Minimum direct gap of Cd5Se2S3 (R3m) as a function of pressure

Which pressure gives Cd5Se2S3 (R3m) a minimum direct gap of 0.64 eV, within 0.01 eV? This is found by calculation, with PBEsol in Quantum ESPRESSO. No setting other than 0, 2, 4 and 8 GPa can be run.

At 0 GPa, the first calculation gives 0.59 eV. Since the first run sat at the edge of the available settings and its value was too low, the remaining settings all lie on one side. Of these, 4 GPa is tried next and gives 0.69 eV. A straight line through the last two runs reaches the target at about 2.0 GPa. The nearest available setting, 2 GPa, gives 0.64 eV. The result is within the tolerance. The search is complete after three runs.